This study identifies, by calculation, the pressure required for the band gap of ZnSnO2 (Pm) to equal 0.572 eV within 0.010 eV. All runs use rev-vdW-DF2 as implemented in VASP. No settings other than 0, 0.5, 1, 1.5 and 2 GPa were included in the calculations.

An initial run at 0 GPa yields 0.681 eV. With the extreme setting yielding an excessive value in the first run, the remaining candidates all lie on a single side. The subsequent calculation at 0.5 GPa returns 0.570 eV. The target is reproduced within the tolerance, and the search terminates at this point. Interpolating between the calculated points, the target of 0.572 eV itself would be attained at about 0.491 GPa.